The question is at which biaxial strain in the (001) plane the mean nearest-neighbour distance of FeNi6Pt (Pmm2) reaches 2.4916 Å, within 0.0020 Å. Calculations with MACE-MPA-0 in MACE answer it. The set of accessible settings is limited to -1.5, -1, -0.5 and 0 %.

A first run at -1.5 % gives 2.4874 Å. The last result was too low. It follows from physics that stretching a crystal usually moves its atoms apart. The search accordingly proceeds to -0.5 %. The run gives 2.5052 Å.

The target lies between the results at -1.5 % and -0.5 %. The next run is at -1 %, between the two. It gives 2.4969 Å. Between -1.5 % and -1 % there is no further setting. Their results enclose the target of 2.4916 Å. Each result is outside the tolerance. The nearest is -1.5 %. It gives 2.4874 Å. The target would be reached at about -1.28 % on a straight line.